## On the pressure required for a given elastic constant C11 in C (P6_3/mmc)

The aim is to find the pressure at which C (P6_3/mmc) has an elastic constant C11 of 1165 GPa, to within 8 GPa. Calculations were carried out with rev-vdW-DF2 in Quantum ESPRESSO 7.5. Only the following settings can be computed: 0, 2, 4 and 8 GPa.

A first calculation at 2 GPa gives a value of 1121 GPa. As the value falls short of the target and the direction is not yet known, the next run is placed at 8 GPa. It gives 1231 GPa. Fitting a straight line to the two most recent points suggests about 4.4 GPa. The closest setting that can be used is 4 GPa, where the result is 1163 GPa. As this lies within the tolerance around the target value, 1165 GPa, the search stops here after three runs.